For MgO (rock salt), find the thickness of a film with (001) faces that gives a minimum direct gap of 7.584 eV, within 0.010 eV. Method GLLB-SC, program GPAW. The input structures are PBE relaxed structures. Settings other than 4.3, 8.5, 12.8 and 17 Å cannot be run.

The first setting, 17 Å, gives 7.700 eV. With the first run at an end of the range and its value too high, only one direction is left. Running 12.8 Å gives 7.661 eV. Moving further the same way, to 4.3 Å: 7.476 eV. Target bracketed by 4.3 Å and 12.8 Å. Run at 8.5 Å, between them: 7.590 eV. The target of 7.584 eV is met within tolerance, so the search stops here.